Adjustment of biaxial strain in the (001) plane to reach a set band gap for ZrHfTi2O8 (C222)

The question was at which biaxial strain in the (001) plane the band gap of ZrHfTi2O8 (C222) would be 2.277 eV, with a tolerance of 0.002 eV. It was answered by runs with PBEsol in the unnamed code. The available settings were limited to -1.5, -0.75, 0, +0.75 and +1.5 %, and no runs were made at other values.

Starting at +0.75 %, the calculation returned 2.270 eV.

With the result too low and no direction yet known, the next run was placed at +1.5 %. It gave 2.281 eV.

The results for the neighbouring settings +0.75 % and +1.5 % lay on either side of 2.277 eV, and both were outside the tolerance. The closest was 2.281 eV, obtained with +1.5 %. Interpolating linearly between the two results gave about +1.23 % for the target.